# Worked solution: a target effective electron mass among crystals that contain phosphorus

I want to find, among 9 crystals that contain phosphorus, one with an effective electron mass of 0.89 mₑ within 0.01 mₑ. Each candidate is calculated separately with LDA in VASP. The geometries come from a prior relaxation with PBEsol.

Here is the band gap of each candidate as known from earlier calculations.

| candidate | band gap (eV) |
|---|---|
| Al2AsP (R3m) | 1.26 |
| Al3As2P (P3m1) | 1.27 |
| Al6GaP7 (R3m) | 1.38 |
| BiSbAsPO8 (Pm) | 3.22 |
| AlGaInP3 (C222) | 1.36 |
| Al2In6SbAsP6 (Cm) | 0.43 |
| Ca3PN (Pm-3m) | 0.65 |
| GaIn6P7 (R3m) | 0.36 |
| Ga4InP5 (R3m) | 1.01 |

Earlier results for crystals that contain phosphorus show that those with a larger band gap mostly have a larger effective electron mass. I use this to choose the next candidate. For AlGaInP3, my first candidate, I obtain 0.19 mₑ. The value is too low, so the next candidate is BiSbAsPO8, with a larger band gap of 3.22 eV. It yields 0.89 mₑ. This crystal meets the requirement, and the search ends.